The goal is a shear modulus of 101.6 GPa, with a tolerance of 2.0 GPa, among 9 crystals of three elements. We work through them one by one with SevenNet-l3i5+D3(BJ) calculations in SevenNet.

We can start from what earlier calculations tell us, namely the mean nearest-neighbour distance of each candidate:

| candidate | structure | mean nearest-neighbour distance (Å) |
|---|---|---|
| Al5AsP4 | R3m | 2.3627 |
| WMo3S8 | Pm | 2.4008 |
| AlInO3 | Imma | 1.9452 |
| In2CS | R3m | 2.2812 |
| AlIn3As4 | P3m1 | 2.5761 |
| In3As2P | C2 | 2.5946 |
| AlIn3Sb4 | Cm | 2.7441 |
| Li2BiCl5 | I4/m | 2.4329 |
| BaTa2O6 | Pbam | 2.0285 |

We can lean on what is known for crystals of three elements. There, those with a larger mean nearest-neighbour distance have mostly shown a lower shear modulus, and this guides the choice. The first candidate is Al5AsP4, which gives 39.4 GPa. Since that's too low, we look for a smaller mean nearest-neighbour distance. For AlInO3 the mean nearest-neighbour distance is 1.9452 Å, and the result is 101.9 GPa. Since the result is within the tolerance of the target value, this is the crystal we wanted.